Calculations with r2SCAN+D3(BJ), run in GPAW 26.7.0, are used to find the pressure at which WMo3Se2S6 (Cm) has a lattice parameter c of 5.46 Å to within 0.01 Å. No settings other than 0, 1.5, 3 and 6 GPa are available for calculation.

Starting at 0 GPa gives 5.54 Å.

So far the value is too high. It is known that pressure usually shortens the lattice parameters. Accordingly, 3 GPa is tried next and gives 5.50 Å.

A linear estimate from the last two runs puts the target near 6.0 GPa. The closest setting available, 6 GPa, gives 5.46 Å.

That meets the target of 5.46 Å within the tolerance, and the search stops after three runs.